Sought is a crystal among 11 crystals that contain tellurium whose effective hole mass is 0.433 mₑ (within 0.030 mₑ). Candidates are calculated one after the other with PBEsol, using GPAW.

The minimum direct gap of each candidate, known from earlier calculations, is listed in the table below.

| candidate | structure | minimum direct gap (eV) |
|---|---|---|
| ZnAg2SiTe4 | I-4 | 0.6 |
| PbTe | zinc blende | 1.1 |
| K2VAgTe4 | Fddd | 0.6 |
| BaSrMgTeO6 | F-43m | 2.4 |
| Cd6Te3Se2S | Pm | 0.4 |
| MgGaInTe4 | I-4 | 1.2 |
| Zn3Te2S | C222 | 1.1 |
| Mg2Zn4Te3Se3 | P3m1 | 0.7 |
| Zn2HgTe3 | P3m1 | 0.3 |
| MgCd3Te2Se2 | Pm | 0.5 |
| Na2Te3 | Cmce | 0.6 |

Among crystals that contain tellurium, a larger minimum direct gap has mostly been found together with a larger effective hole mass in earlier results. The choice of the next candidate was guided by this. First, ZnAg2SiTe4 is tried, giving 0.155 mₑ. Since the value is too low, a larger minimum direct gap is looked for. PbTe (1.1 eV) is chosen and gives 0.412 mₑ. This crystal is therefore the one that was sought, and the search ends after two runs.